Picking from films that contain gallium the crystal closest to a target ionisation energy

Which of these 11 films that contain gallium has an ionisation energy of 5.990 eV, within 0.060 eV? We find out by calculating one candidate after another with r2SCAN in the unnamed plane-wave code.

Known band gaps of the candidates, from earlier calculations:

```
candidate               crystal structure                    film  band gap (eV)
GaIn5N6(10-10)                       P31m                  10.4 Å            0.6
Al2Ga2In2Sb3As3(10-10)                  –  7 Å, Sb at the surface            0.4
Ga3Sb2P(010)                         Imm2                  18.7 Å            0.5
ScAl3Ga2N6(010)                      C2/m                  13.4 Å            0.8
GaAlSb2(110)                        I-42d                   4.3 Å            1.5
Ga4SbAsP2(11-20)                      R3m                  10.2 Å            0.9
Al3Ga3Sb2As4(010)                      Cm                  18.8 Å            0.9
Ga2AgAsSe2(100)                     I-4m2                   4.0 Å            0.4
GaCl2(001)                           Pnna                  14.2 Å            4.3
AlGa2In2Sb5(11-20)                    R3m                   9.0 Å            1.0
AlGaIn2Sb4(010)                        Cm                   9.1 Å            1.0
```

Earlier results for films that contain gallium show that those with a larger band gap mostly have a higher ionisation energy. That guides the choice here. We start with AlGa2In2Sb5(11-20), which gives 4.845 eV. The result is below the target, so we move to a larger band gap. GaAlSb2(110) has 1.5 eV and gives 5.210 eV. The value falls short. A larger band gap should help, so GaCl2(001), at 4.3 eV. It gives 7.402 eV. So this is where the search stops. Going by the results so far and the rule we used to pick candidates, the crystal we want should have a band gap between 1.5 eV and 4.3 eV. None of the untried candidates falls in that range. The closest we got was GaAlSb2(110)'s, at 5.210 eV.